The task is to find the biaxial strain in the (001) plane that gives Hf3NbO8 (Pm-3m) a volume per atom of 10.23 Å³, to within 0.05 Å³. The runs use PBEsol in VASP. Calculations are available only at the following settings: -3, -1.5, 0, +1.5 and +3 %.

A first calculation at 0 % yields 10.44 Å³. The value so far is too high. Since stretching a crystal usually gives it more volume, the next run moves to −1.5 %, which gives 10.21 Å³. That falls within the tolerance, which ends the search. It took two runs in total.